### Searching crystals that contain lutetium for a target c-axis thermal expansion coefficient at 300 K

Which of these 9 crystals that contain lutetium has a c-axis thermal expansion coefficient at 300 K of 25.0 ×10⁻⁶/K, to within 0.7 ×10⁻⁶/K? We find out by calculating candidates one after another with PBEsol in VASP.

The Debye temperature for each candidate is already known from earlier calculations:

| candidate | elastic Debye temperature (K) |
|---|---|
| CsLuS2 (R-3m) | 251.1 |
| RbLuS2 (R-3m) | 271.1 |
| Lu2VPO8 (I-4m2) | 451.0 |
| LuCuS2 (P3m1) | 301.8 |
| LuYP2O8 (I-4m2) | 520.6 |
| LuTlS2 (R-3m) | 232.0 |
| LuTlTe2 (R-3m) | 172.9 |
| LuAu2 (I4/mmm) | 217.1 |
| KLuS2 (R-3m) | 296.3 |

The choice is guided by earlier results for crystals that contain lutetium, where a higher Debye temperature usually came with a smaller c-axis thermal expansion coefficient at 300 K.

First up is LuAu2, with a c-axis thermal expansion coefficient at 300 K of 11.5 ×10⁻⁶/K. Below target, so on to LuTlTe2, where the Debye temperature is lower (172.9 K). It gives 24.6 ×10⁻⁶/K. The search ends here after two runs: LuTlTe2 gives 24.6 ×10⁻⁶/K, within tolerance of the target of 25.0 ×10⁻⁶/K.